### Finding a prescribed effective electron mass within crystals of four elements

The task is to find, among 10 crystals of four elements, a crystal whose effective electron mass is 0.427 mₑ, with a tolerance of 0.030 mₑ. Each candidate is calculated in turn using AM05 in SIESTA. The following table shows the minimum direct gap of the candidates, as found in earlier calculations.

```
candidate    structure  minimum direct gap (eV)
AlCd2CuTe4       I-42m                      0.9
CdPbSeS            R3m                      0.9
KTiBiO4         P4/nmm                      2.5
Mg4ZnCdO6        P-3m1                      2.2
Sc2AlGaN4          I-4                      2.9
ZrSi2GeO8         Cmm2                      2.1
Li2BiPO6            R3                      1.2
NaLi2CuO2         I4mm                      2.9
ZnPb3Te3Se         R3m                      1.0
Ca3LaTa3O12        R3m                      3.1
```

Among crystals of four elements, a larger minimum direct gap has mostly gone together with a larger effective electron mass in earlier results, and this is used to choose among the candidates. Starting with NaLi2CuO2, we obtain an effective electron mass of 1.079 mₑ. Since the value exceeds the target, the next candidate should have a smaller minimum direct gap. This is ZrSi2GeO8, at 2.1 eV, which yields 0.434 mₑ. Since this agrees with 0.427 mₑ, the crystal sought has been found, after two runs.